The aim is to identify, among 11 crystals that contain selenium, a crystal with a Debye temperature within 5 K of 167 K. The Debye temperature is obtained with PET-OMat-S in UPET 0.3.1 for a single candidate at a time. As a guide, the table below gives the mean atomic mass, which is known for every candidate:

| candidate | structure | mean atomic mass (u) |
|---|---|---|
| HgSe | P3_221 | 140 |
| Ga3InHg2Se8 | C2 | 97 |
| V2Se5 | Pbam | 71 |
| Cd4Te2SeS | Pm | 102 |
| NaGaSe2 | I-42d | 63 |
| Zn2HgSe3 | P1 | 95 |
| Hg2SeS | R-3m | 128 |
| Hg5Te4Se | Imm2 | 159 |
| Zr2FeRuSe2 | R3m | 83 |
| In2SeS2 | C2 | 75 |
| HgPd2Se3 | P-3m1 | 108 |

The choice follows a trend seen in earlier results for crystals that contain selenium, in which a higher mean atomic mass mostly goes with a lower Debye temperature.

1. The first candidate is V2Se5, for which the Debye temperature comes out as 263 K.
2. Being too high, this result points to a crystal with a higher mean atomic mass. The choice falls on HgPd2Se3 (108 u), which yields 165 K.

Its value lies within the tolerance, and this crystal is accordingly the one that was sought. The search required two runs.